### Finding the biaxial strain in the (001) plane that gives BaYCu2O5 (P4/mmm) a target volume per atom

At which biaxial strain in the (001) plane does the volume per atom of BaYCu2O5 (P4/mmm) come to 12.066 Å³, within 0.010 Å³? We answer this with calculations using r2SCAN in VASP. We restrict the calculations to the settings -2.25, -1.5, -0.75 and 0 %, since the setup admits no others.

At -0.75 %, the first calculation yields 12.245 Å³. So far the value is too high. We know that stretching a crystal usually gives it more volume. The next run therefore uses -1.5 % and returns 12.151 Å³. The last two runs define a line that meets the target at roughly -2.18 %. We take the nearest setting, -2.25 %, and get 12.064 Å³. The value falls within the tolerance. We stop the search.